Search over pressure for ScInN2 (R-3m). Goal: minimum direct gap 2.62 eV ± 0.01 eV. Each run uses rev-vdW-DF2 in VASP. The available settings are limited to 0, 2, 4 and 6 GPa.

The first run, at 6 GPa, gives 2.65 eV.

Run one sat at the edge of the available settings and came out too high. With one side left to search, 2 GPa is next. Result: 2.50 eV.

Between 2 GPa and 6 GPa lies the target. At 4 GPa the value is 2.58 eV.

The search ends without a match. Settings 4 GPa and 6 GPa are adjacent and bracket the target of 2.62 eV. Neither result is within tolerance. Closest: 6 GPa, with 2.65 eV. A straight line between them gives about 5.1 GPa.